The task is to find the biaxial strain in the (0001) plane at which Ga2TeSe (P3m1) has a volume per atom of 26.840 Å³, within 0.040 Å³, using PBE+D3(BJ) in GPAW. Calculations are available only at -0.8, 0, +0.8 and +1.6 %.

At 0 %, the first run gives 27.114 Å³. -0.8 % comes next and gives 26.830 Å³. It was chosen because the value so far is too high and stretching a crystal usually gives it more volume. This meets the target of 26.840 Å³ within the tolerance after two runs.